Which of 11 crystals of space group Fmmm has a density of 4.9 g/cm³, within 0.7 g/cm³? To find out, I calculated the density of the candidates one at a time with r2SCAN in the unnamed plane-wave code.

For all candidates the mean atomic mass was already available, as follows:

```
candidate  mean atomic mass (u)
Sr                         87.6
Rh                        102.9
Cr                         52.0
Nb                         92.9
Sb                        121.8
Re                        186.2
Sc                         45.0
Os                        190.2
Cu                         63.5
Al                         27.0
W                         183.8
```

Earlier results for crystals of space group Fmmm show that those with a higher mean atomic mass mostly have a higher density. I used this to guide the choice of candidates. The first calculation, for Os, gave 19.9 g/cm³. To bring the value down, the next crystal needed a lower mean atomic mass. I took Cu, with 63.5 u, and the result was 8.8 g/cm³. This value is too high. A lower mean atomic mass was called for, so I chose Sc, at 45.0 u, which gave 2.9 g/cm³. Joining the last two results by a straight line suggests a mean atomic mass of about 51.3 u. I took Cr (52.0 u), the nearest of those left, and obtained 7.3 g/cm³. I regret that the search ended without finding a crystal that meets the requirement. By the rule that guided it and by the results obtained, the mean atomic mass of the wanted crystal should fall between 45.0 u and 52.0 u. No untried candidate lies in that interval. Of all the crystals computed, Sc came closest, with 2.9 g/cm³.